Here the question is at which strain along [0001] under uniaxial stress the volume per atom of MgZn3O4 (P3m1) comes to 12.27 Å³ (within 0.01 Å³). Calculations with SevenNet-0 in SevenNet provide the answer. Runs are available at -3, -2, -1 and 0 % and at no other settings.

A first run at -1 % returns 12.32 Å³.

The value so far is too high. Since stretching a crystal usually gives it more volume, the next run moved to -2 %, which gave 12.27 Å³. This is close enough to 12.27 Å³ to satisfy the tolerance, and the search stops at this point.